Effect of pressure on the Fermi velocity of LaTe (rock salt)

The aim is to find the pressure at which the Fermi velocity of LaTe (rock salt) reaches 6.6 ×10⁵ m/s, within 0.1 ×10⁵ m/s. This is determined by calculations with r2SCAN in the unnamed code. Runs are restricted to the settings 0, 1.5, 3 and 4.5 GPa.

Starting at 1.5 GPa, the calculation gives 6.8 ×10⁵ m/s. Since the value is too high and its dependence on the setting is not yet known, a further run is made at 4.5 GPa. It gives 7.2 ×10⁵ m/s.

A straight line through the last two runs reaches the target at about 0.0 GPa. The nearest available setting, 0 GPa, gives 6.6 ×10⁵ m/s. This result lies within the tolerance, and the search ended.

All calculations described above are summarized below in chronological order.

\begin{tabular}{lr}
\hline
pressure (GPa) & mean Fermi velocity (×10⁵ m/s) \\
\hline
1.5 & 6.8 \\
4.5 & 7.2 \\
0 & 6.6 \\
\hline
\end{tabular}